This search determined the biaxial strain in its plane at which the mean nearest-neighbour distance of VSnS4 (single layer) equalled 2.4009 Å within 0.0010 Å, using PBEsol in the unnamed plane-wave code. The runs were restricted to the following settings: -2, -1, 0, +1 and +2 %.

A first calculation at 0 % yielded 2.3952 Å.

The value so far was too low. Since stretching a crystal usually moves its atoms apart, the next run used +1 %, which gave 2.4008 Å. This met the tolerance, and the search stopped after two runs.